### Crystals of space group Pmmm: search for a prescribed maximum zone-centre phonon frequency without LO shift

Calculations with PBEsol in VASP 6.6.1 are carried out on 14 crystals of space group Pmmm, one at a time, to find one with a maximum zone-centre phonon frequency without LO shift of 174 cm⁻¹, within 30 cm⁻¹.

The table below lists the previously calculated mean nearest-neighbour distance for each of the candidates.

| candidate | mean nearest-neighbour distance (Å) |
|---|---|
| Co3Ni2Ru | 2.42 |
| ZnAgPt2 | 2.71 |
| Hf2TiTaSi4 | 2.62 |
| TiCoNiIr | 2.58 |
| FeCoPt2 | 2.64 |
| TiAlCoPt | 2.59 |
| TaCoNiIr | 2.60 |
| FeCo2Pt | 2.47 |
| SiGe2SnO8 | 1.88 |
| Si2GeSnO8 | 1.83 |
| AlCoCu | 2.37 |
| NaMgHBr2 | 2.47 |
| Al5Cu | 2.72 |
| InAu2Pd | 2.87 |

In earlier results for crystals of space group Pmmm, those with a larger mean nearest-neighbour distance have mostly shown a lower maximum zone-centre phonon frequency without LO shift. The search makes use of this relation when selecting candidates.

1. The first calculation is carried out for Hf2TiTaSi4 and yields a maximum zone-centre phonon frequency without LO shift of 369 cm⁻¹.
2. As the result is too high, a candidate with a larger mean nearest-neighbour distance is taken next. For ZnAgPt2 (2.71 Å), the calculation gives 203 cm⁻¹.

This is the crystal that was sought, and the search concludes here.